**A target minimum direct gap among crystals of space group R3**

The question now is which of 13 crystals of space group R3 has a minimum direct gap of 3.96 eV, to within 0.20 eV. I calculate the minimum direct gap with G0W0@PBE in VASP, one candidate at a time. For the structures I relied on a prior relaxation with r2SCAN, a separate method from the one behind these numbers. What I have to start with is the mean atomic mass of each candidate, listed below.

| candidate | mean atomic mass (u) |
|---|---|
| AlGa3O6 | 33.2 |
| MgCdGeSnO6 | 42.4 |
| GaIn3O6 | 51.0 |
| Sc2GaInO6 | 37.0 |
| MgHfZnSnO6 | 48.3 |
| Ti2AlCuO6 | 28.2 |
| GaIn3S6 | 60.7 |
| AlGa2N3 | 34.7 |
| ScAl2GaO6 | 26.5 |
| Zn2GeSnO6 | 41.8 |
| ZnCdSn2O6 | 51.1 |
| Ga2BN3 | 32.0 |
| Ru4Si3Ge | 70.1 |

Within crystals of space group R3, earlier results point to a trend: the mean atomic mass and the minimum direct gap mostly move in opposite directions. I choose the next candidate with this in mind.

For ZnCdSn2O6, the first candidate, I find 2.71 eV. The value falls short, so I look for a lower mean atomic mass and pick Zn2GeSnO6, at 41.8 u. Its result is 3.15 eV. Too low, then. I move to AlGa2N3, whose mean atomic mass is lower at 34.7 u, and get 3.96 eV. This is close enough to the target of 3.96 eV, so I stop here with this crystal after three runs.